At which biaxial strain in the (001) plane does the minimum direct gap of ZrSO (P2_13) equal 2.88 eV, within 0.01 eV? The question is answered by PBEsol calculations in VASP 6.6.1. The setting can take only the values 0, +0.75, +1.5 and +2.25 %, and no others are available for calculation.

Starting at 0 %, the calculation gives 3.03 eV. At the limit of the range the value obtained was higher than required. The search therefore moves inward to +0.75 %, for which the calculation gives 2.96 eV.

A straight line through the last two runs reaches the target at about +1.61 %. The nearest available setting, +1.5 %, gives 2.88 eV. This satisfies the tolerance. In total the search comprised three runs.

The following table gives all runs in order of execution.

```
strain (%)  minimum direct gap (eV)
0                              3.03
0.75                           2.96
1.5                            2.88
```